Finding the biaxial strain in the (001) plane that gives Sr2VO4 (I4/mmm) its wanted strain normal to the plane

For Sr2VO4 (I4/mmm), we search for the biaxial strain in the (001) plane that brings the strain normal to the plane to -1.02 %, within 0.20 %. Each run uses CHGNet 0.3.0 in the chgnet package. The available runs use -1.5, -0.75, +0.75 and +1.5 %, and nothing lies in between.

Starting at -1.5 %, we find 1.86 %.

The current result is too high. Since a crystal that is stretched in a plane usually gets thinner across it, the next run moves to +0.75 %, which gives -0.96 %. That is close enough to the target of -1.02 %, and the search ends here.